Locating a desired electronic permittivity among crystals that contain zirconium

Among 12 crystals that contain zirconium, one with an electronic permittivity of 7.7, within 0.1, was sought by calculating candidates in sequence with VASP and PBEsol.

Earlier calculations provide the following values of the band gap for the candidates.

| candidate | structure | band gap (eV) |
|---|---|---|
| NaLaZr2O6 | Imm2 | 3.8 |
| ZrHfO4 | Pban | 4.2 |
| Li2ZrN2 | P-3m1 | 1.7 |
| ZrHf2O6 | C222 | 4.6 |
| ZrSnS4 | I-4 | 1.4 |
| BaZrO3 | cubic perovskite | 3.2 |
| ZrHfTiPb3O9 | P3m1 | 2.8 |
| ZrCoAs | half-Heusler | 1.2 |
| ZrHf2TiO8 | C222 | 3.0 |
| Li4ZrTiO6 | C2 | 3.0 |
| Ca2ZrTiO6 | Fm-3m | 2.4 |
| BaSrZr2O6 | P4/mmm | 3.2 |

In earlier results for crystals that contain zirconium, those with a larger band gap mostly had a lower electronic permittivity. I relied on this when choosing the next candidate. A first calculation for ZrHfO4 gave 5.4. With the result too low, a smaller band gap was called for, and NaLaZr2O6 (3.8 eV) came next, giving 4.8. The result for NaLaZr2O6 moved away from the target, against the rule of thumb, so the band gap is not all that counts. As the result was below the target, the next candidate needed a smaller band gap. ZrHf2TiO8, with 3.0 eV, gave 4.8. The value was too low. Li2ZrN2 has a smaller band gap (1.7 eV) and gave 7.7. This crystal is the one that was sought, and the search ended after four runs.